The question was at which biaxial strain in the (0001) plane the density of Sc5Al2N7 (R-3m) would be 4.13 g/cm³, with a tolerance of 0.01 g/cm³. It was answered by runs with PET-OMat-S in UPET 0.3.1. The available settings were limited to 0, +0.5, +1 and +1.5 %, and no runs were made at other values.

The first run, at 0 %, gave 4.20 g/cm³.

The value so far was too high. Since stretching a crystal usually lowers its density, the next run used +1 %, which gave 4.13 g/cm³.

This met the tolerance, and the search stopped after two runs.